The task is to find which of 13 silicon-doped crystals has a substitution energy of 2.2 eV, to within 0.1 eV. The substitution energy is calculated for one candidate at a time with PBEsol in the unnamed code.

For each candidate, the change in volume per atom from previous calculations is tabulated below.

```
candidate,crystal structure,defect,change in volume (%)
GaAl3N4,Pm,"Si-doped, cell of 32 atoms",0.2
Al4CoNi3,Im-3m,"Si-doped, cell of 32 atoms",-0.6
AlBN2,Pmc2_1,"Si-doped, cell of 64 atoms",1.4
MnRhSb,half-Heusler,"Si-doped, cell of 24 atoms",-2.3
Al2PbO4,Ama2,"Si-doped, cell of 42 atoms",-0.6
ScZnAlO4,R3m,"Si-doped, cell of 28 atoms",0.4
Sb3AsTe2Se3S,Cm,"Si-doped, cell of 30 atoms",-2.2
La5Pb3Cl,P6_3/mcm,"Si-doped, cell of 36 atoms",-1.2
RbKAl2F8,Cmmm,"Si-doped, cell of 24 atoms",3.8
Al2In5P7,R3m,"Si-doped, cell of 42 atoms",-0.2
CdTe,wurtzite,"Si-doped, cell of 36 atoms",-1.6
CsAgC2,P4_2/mmc,"Si-doped, cell of 32 atoms",1.4
YNbGe2O8,I-4,"Si-doped, cell of 24 atoms",-1.7
```

Earlier results for silicon-doped crystals show that those with a larger change in volume per atom mostly have a higher substitution energy. This guides the choice of candidates. The first candidate is Si-doped ScZnAlO4, with a substitution energy of 2.9 eV. Since the value is too high, the search moves to a smaller change in volume per atom and takes Si-doped Al2In5P7 (−0.2 %), which yields 1.7 eV. The last two results, joined by a straight line, point to a change in volume per atom of about 0.1 %. Si-doped GaAl3N4, with 0.2 %, is the closest remaining candidate and gives 2.6 eV. Outcome: no match found. The guiding rule, taken together with the results so far, places the change in volume per atom of the required crystal between −0.2 % and 0.2 %. No untried candidate lies in that interval. Closest result recorded: Si-doped GaAl3N4, with 2.6 eV.